### Search among crystals that contain magnesium for a set band gap

This memo tracks a search over 13 crystals that contain magnesium. Target band gap: 3.82 eV, within 0.10 eV. Runs use r2SCANh in VASP, one crystal at a time. All geometries come from a prior relaxation with r2SCAN. Known mean atomic mass for all candidates:

```
candidate         structure  mean atomic mass (u)
MgSe            zinc blende                  51.6
MgHfTiO5               Amm2                  41.3
Mg2HfTiO6             Fm-3m                  37.1
CaMg5Se6                 Cm                  53.0
MgHg3Te4                 Pm                 142.1
Mg2SeS                 P3m1                  39.9
Mg3Sb2                P-3m1                  63.3
MgCdTe2               P-4m2                  98.0
Ca2MgSe3                 Cc                  56.9
CsMgI3             P6_3/mmc                 107.6
Mg2ZnCd2Hg3Te8           Cm                 122.6
Mg2ZrHfTi2O10            Cm                  35.9
MgCdO2                 Pmmn                  42.2
```

Earlier results on crystals that contain magnesium are used here. In that group, the band gap is mostly smaller where the mean atomic mass is higher. Start: MgHfTiO5, with a band gap of 4.38 eV. Too high, so we look for a higher mean atomic mass. CaMg5Se6 has 53.0 u. It gives 3.82 eV. The target was 3.82 eV. This crystal meets it, so the search stops.